Here the pressure serves as the setting to be tuned. The goal is a lattice parameter c of 20.234 Å for SiSn (P6_3mc), within 0.030 Å, as calculated with PBEsol in Quantum ESPRESSO 7.5. Each calculation must use one of the settings 0, 2, 4, 6 and 8 GPa. Settings outside this list are not available.

The initial setting is 0 GPa. It gives 20.784 Å.

The value obtained so far was too high. It is known that pressure usually shortens the lattice parameters. The next run therefore used 4 GPa, on the side this points to. It gave 20.399 Å.

The last two runs suggest, by a linear estimate, a setting of about 5.7 GPa. The closest available one is 6 GPa. It gives 20.238 Å.

With this result, the target of 20.234 Å is met within the tolerance. The search is complete.